Share of Hf replaced by Ta as a control on the linear thermal expansion coefficient at 300 K of HfB2 (P6/mmm)

My aim in this section is to find the share of Hf replaced by Ta at which HfB2 (P6/mmm) attains a linear thermal expansion coefficient at 300 K of 4.71 ×10⁻⁶/K, to within 0.08 ×10⁻⁶/K. The calculations were done with PBEsol, using VASP 6.6.1. The available data are limited to the settings 0, 25, 50, 75 and 100 %.

At 50 %, the starting point, the result is 5.59 ×10⁻⁶/K. The result exceeds the target. To learn which way to proceed, I ran a second calculation at 100 %, with the result 6.33 ×10⁻⁶/K. That step moved the value away from the target. The next run was therefore on the other side, at 0 %, and gives 4.73 ×10⁻⁶/K. This lies within the tolerance of the target, so I end the search here, after three runs.